This section determines the biaxial strain in the (001) plane that gives V2MoO8 (Cmm2) a minimum direct gap of 3.273 eV, within 0.020 eV, from HSE12 calculations in VASP. We relax all crystal structures with r2SCAN before these calculations. The available settings are limited to -2, -1, 0, +1 and +2 %.

A first run at 0 % gives a value of 3.087 eV. This is too low, and a single run does not show which way to go, so we add a run at −2 %. It gives 3.284 eV. This lies within the tolerance of the target, and the search ends here. An interpolation between the runs places exactly 3.273 eV at about −1.89 %.